# Crystals of space group C2/m: finding a crystal by its bulk modulus

Among 13 crystals of space group C2/m, find one with a bulk modulus of 184.57 GPa to within 7.00 GPa. Each candidate needs its own PET-OMat-S+D3(BJ) calculation in UPET 0.3.1.

We start from known values. Earlier calculations give the volume per atom listed here for each candidate.

| candidate | volume per atom (Å³) |
|---|---|
| BiSbTe2S | 29.922 |
| Y2ScAlN4 | 12.098 |
| Ag2BiSbS4 | 21.009 |
| Sb6Te8S | 30.827 |
| HfSn2S6 | 22.371 |
| HfSnSeS3 | 22.975 |
| Sc4GaInN6 | 11.212 |
| K2MgMnF6 | 14.067 |
| AlGaInN3 | 10.148 |
| Ag2BiPS4 | 19.190 |
| Ag2BiAsS4 | 19.912 |
| BaSe3 | 28.845 |
| Mg2ZnCl6 | 21.782 |

Earlier results for crystals of space group C2/m show a pattern. Those with a larger volume per atom mostly have a lower bulk modulus. This guides our choice. Sc4GaInN6 comes first. Its bulk modulus is 200.94 GPa. Too high. The next candidate should have a larger volume per atom. We take Y2ScAlN4 (12.098 Å³), which gives 183.92 GPa. That matches 184.57 GPa. The search ends after two runs.